## Finding the biaxial strain in the (100) plane that gives Ni4B3 (C2/c) a target in-plane stress

Calculations with PBE in VASP 6.6.1 are used to find out at which biaxial strain in the (100) plane the in-plane stress of Ni4B3 (C2/c) equals 4.38 GPa, to within 1.00 GPa. No run can be made at settings other than -3, -1.5, +1.5 and +3 %.

The first run, at -1.5 %, gives -5.52 GPa.

So far the value is too low. It is known that more stretching needs more tensile stress, and this points to +3 % as the next setting. The run there returns 8.62 GPa.

From the last two runs, a linear estimate puts the target at about +1.7 %. The run is made at +1.5 %, the nearest available setting, and gives 4.53 GPa.

With this result inside the tolerance, the workflow stops, having used three runs in total.